**Searching among single layers for a chosen ionisation energy**

The search covers 10 single layers, with the goal of an ionisation energy of 6.136 eV within 0.040 eV. One candidate at a time is calculated with r2SCAN+rVV10, run in VASP 6.6.1.

The table below gives the band gap of each candidate, taken from earlier calculations.

| candidate | band gap (eV) |
|---|---|
| BN | 5.176 |
| VCrP2Se8 | 0.266 |
| GeSnS3 | 2.228 |
| B2O3 | 6.282 |
| BP | 1.094 |
| BAs | 0.980 |
| GeI2 | 2.418 |
| BSb | 0.447 |
| GeS | 1.958 |
| MgSnP2S6 | 2.128 |

Previous work on single layers indicates that a larger band gap usually accompanies a higher ionisation energy. This relation helps decide which candidate to try next. The search starts with BP. Its calculated ionisation energy is 5.257 eV. To raise the value toward the target, we move to a larger band gap with GeI2, whose band gap is 2.418 eV. Its result is 6.031 eV. The value is below the target. The next candidate therefore has a larger band gap: BN, at 5.176 eV, gives 6.036 eV. The result lies below the target, so the next choice is B2O3, with a larger band gap of 6.282 eV. This gives 7.460 eV. The closest that any computed crystal came was 6.036 eV, for BN. The earlier results and the search rule suggest that a crystal meeting the target of 6.136 eV would have a band gap between 5.176 eV and 6.282 eV. As no untried candidate lies between these two values, the search ends at this point with no crystal found.